## Selection of a crystal by effective hole mass among crystals with the zinc-blende structure

Among 9 crystals with the zinc-blende structure, one with an effective hole mass of 0.343 mₑ (tolerance 0.007 mₑ) is sought. Each candidate is calculated in turn at the LDA level in Quantum ESPRESSO. Values of band gap for each candidate, from earlier calculations, are listed below.

```
candidate	band gap (eV)
AlAs	1.3
BP	1.1
AlSb	1.1
CdTe	0.6
ZnSe	1.2
BAs	1.1
BSb	0.7
BeSe	2.4
ZnS	2.1
```

Earlier results show that effective hole masses of crystals with the zinc-blende structure mostly rise with their band gaps. The choice of candidates follows this.

The search starts with BSb, which gives 0.209 mₑ. The result falls short of the target. The next candidate has a larger band gap: ZnS (2.1 eV), which gives 0.347 mₑ. With this result the target of 0.343 mₑ is met. This is the crystal sought.